CuAu (P4/mmm): the biaxial strain in the (001) plane that gives a volume per atom of 13.751 Å³ within 0.006 Å³ is sought. Each run uses LDA in the unnamed plane-wave code. The available settings are -1, -0.5, 0, +0.5 and +1 %, and no others can be run.

At 0 % the result is 13.782 Å³. Current result: too high. Because stretching a crystal usually gives it more volume, -1 % is the setting to try next. The run gives 13.713 Å³.

A straight line through the last two runs reaches the target near -0.45 %. Nearest available setting -0.5 % gives 13.750 Å³. That meets the target of 13.751 Å³ within tolerance. Search closed after three runs.

The table gives all runs described here, in chronological order.

```
strain (%)  volume per atom (Å³)
0                         13.782
-1                        13.713
-0.5                      13.750
```